Tuning the electron affinity of GeSe (Pnma) by number of layers

At what number of layers would the electron affinity of GeSe (Pnma) reach 3.908 eV, within 0.020 eV? Calculations with rev-vdW-DF2 in VASP 6.6.1 were used to find out. Only a fixed set of settings was available for the simulations: 1, 2, 3 and 4 layers.

At 1 layer, the starting point, the result was 3.540 eV. Since the first run, at one end of the settings, had landed too low, the remaining candidates all lay on one side of it. The calculation at 3 layers followed and returned 3.815 eV. The change was in the right direction but too small, so 4 layers was tried next and gave 3.907 eV. That was close enough to 3.908 eV, and the search ended after three runs.

For reference, the runs appear below in the sequence in which they were performed.

| layers | electron affinity (eV) |
|---|---|
| 1 | 3.540 |
| 3 | 3.815 |
| 4 | 3.907 |